### Locating a chosen Young's modulus among crystals that contain palladium

The task is to find, among 12 crystals that contain palladium, one whose Young's modulus is 20 GPa within 5 GPa. Candidates are calculated one by one with PET-MAD-S 1.6, using UPET.

Values of the volume per atom, known from earlier calculations, are available for all candidates and are gathered below.

```
candidate            volume per atom (Å³)
Cs2Pd3S4 (Fmmm)                     26.81
ZnPdP4 (Pc)                         17.03
Ti4PdPt3Ge4 (P-43m)                 17.47
Mg2AlPd (F-43m)                     16.47
Rb4PdPtCl8 (I4/mmm)                 32.20
K4PdPt (R-3m)                       36.64
ZnAlPd4 (Pmn2_1)                    14.31
Pd2Pb3 (P-3m1)                      24.02
PdPtSi (Amm2)                       14.40
CdPdPtSb (P3m1)                     20.34
GaPd3Pb2 (R-3m)                     18.94
InAuPdPt (Pmm2)                     16.91
```

In the search that follows, one guide is the trend seen earlier for crystals that contain palladium: where the volume per atom is larger, the Young's modulus is mostly lower.

Calculated first, ZnPdP4 has a Young's modulus of 133 GPa. With the last value too high, Rb4PdPtCl8 is taken next, as its volume per atom (32.20 Å³) is larger. The calculation yields 16 GPa. The crystal sought is therefore this one, found within the tolerance of the target after two runs.